# Finding the strain along [110] under uniaxial stress that gives Na2Zn2SeC (P4mm) the wanted band gap

At which strain along [110] under uniaxial stress does the band gap of Na2Zn2SeC (P4mm) reach 1.24 eV, within 0.01 eV? I ran HSE06@PBE calculations in GPAW 26.7.0 to find out. The geometries used here were relaxed with PBEsol first. For this check, the available settings are -1.5, 0, +1.5 and +3 %, so the answer has to come from one of those.

First run at 0 %: 1.20 eV.

That's too low, and one run doesn't show which way to go, so the next is at −1.5 %. It gives 1.24 eV. Good enough. The search ends here, after two runs in total.